Aim: to find the pressure at which the maximum zone-centre phonon frequency without LO shift of SiO2 (P3_121) reaches 1126 cm⁻¹, within 3 cm⁻¹. Method: PET-MAD-S 1.6 calculations in UPET. Only the settings 0, 5, 10 and 20 GPa are available for the calculations.

The first run is made at 0 GPa and gives 1113 cm⁻¹. Since the result at the extreme setting was already too low, the search continues on the one remaining side with 5 GPa, which gives 1118 cm⁻¹.

Drawing a straight line through the two latest results puts the target near 13.0 GPa, so the next run is at 10 GPa. It gives 1132 cm⁻¹. At this point the search stops without success. The results for the adjacent settings 5 GPa and 10 GPa lie on either side of the target of 1126 cm⁻¹, but neither is within the tolerance. Setting 10 GPa is the closer, with 1132 cm⁻¹. Drawing a straight line between the two results gives about 7.9 GPa for the target.